At which biaxial strain in the (001) plane does the mean nearest-neighbour distance of Cu2ZnSnS4 (I-4) reach 2.3676 Å, within 0.0020 Å? Calculations with HSE06 in the unnamed plane-wave code answer this. Calculations can be run at 0, +1.2, +2.4 and +3.6 % only.

Starting at 0 % gives 2.3449 Å.
The value so far is too low. Since stretching a crystal usually moves its atoms apart, the next run uses +2.4 %, which gives 2.3623 Å.
A linear estimate through the last two results gives about +3.1 %. Nearest available is +3.6 %: 2.3716 Å.
No setting meets the tolerance. The target of 2.3676 Å lies between the results for the neighbouring settings +2.4 % and +3.6 %, but neither is close enough. The closer is +3.6 %, with 2.3716 Å. A straight line between the two reaches the target at about +3.1 %.